**Dependence of the minimum direct gap of Si5Ge (P3m1) on pressure**

This search addresses the pressure at which Si5Ge (P3m1) attains a minimum direct gap of 1.184 eV (tolerance 0.008 eV), using ABINIT 10.8.3 at the PBEsol level. The geometries used here were obtained from an earlier relaxation with PBE. Calculations were restricted to 0, 1, 2, 3 and 4 GPa.

The search is started at 0 GPa, where 1.101 eV is obtained. The value from the first run at an extreme setting was found to be too low, which left settings on one side only. 1 GPa was taken next and gave 1.141 eV. A linear estimate from the last two runs places the target near 2.1 GPa, so the closest available setting, 2 GPa, is used next and yields 1.180 eV. The result falls within the tolerance, and the search was terminated at this point.